## Selecting from crystals that contain palladium a crystal with a wanted maximum zone-centre phonon frequency without LO shift

Task: search 10 crystals that contain palladium for a maximum zone-centre phonon frequency without LO shift of 422.8 cm⁻¹ within 9.0 cm⁻¹, running MACE-MPA-0 in MACE for one candidate at a time.

Below, mean nearest-neighbour distance for each candidate, taken from earlier calculations.

\begin{tabular}{lrr}
\hline
candidate & structure & mean nearest-neighbour distance (Å) \\
\hline
ScFePd & Imma & 2.6556 \\
AgAu3Pd4 & C2/m & 2.8504 \\
PdPtRu3Si5 & P4mm & 2.5636 \\
Co2PdRu2Si10 & R3m & 2.3709 \\
NiPd3Pt2Ge3 & Pm & 2.4650 \\
Mn2PdPt & F-43m & 2.6947 \\
ZnNi2PdSb4 & P2/m & 2.6395 \\
FeNiPdPt & P2/m & 2.6616 \\
CoPdB & Ima2 & 2.1637 \\
AgAuPdBi & R-3m & 2.9394 \\
\hline
\end{tabular}

Guide: in earlier results for crystals that contain palladium, the maximum zone-centre phonon frequency without LO shift is mostly lower where the mean nearest-neighbour distance is larger.

Candidate 1 is Mn2PdPt, which gives 188.2 cm⁻¹. Since the value is too low, CoPdB follows, its mean nearest-neighbour distance being smaller at 2.1637 Å. It yields 416.8 cm⁻¹. Its value matches 422.8 cm⁻¹ within the tolerance, so this is the crystal looked for.